The aim is to find the biaxial strain in the (110) plane at which the density of KInTe2 (I4/mcm) reaches 4.50 g/cm³, within 0.02 g/cm³. Calculations with PBE in VASP are used. Runs can be made at 0, +1.5, +3 and +4.5 % and at no other settings.

A first run at 0 % gives 4.69 g/cm³. Because stretching a crystal usually lowers its density, a value that is too high points to the next setting, +3 %. It gives 4.49 g/cm³. The result is within tolerance, which ends the search after two runs. Exactly 4.50 g/cm³ corresponds, by interpolation, to about +2.85 %.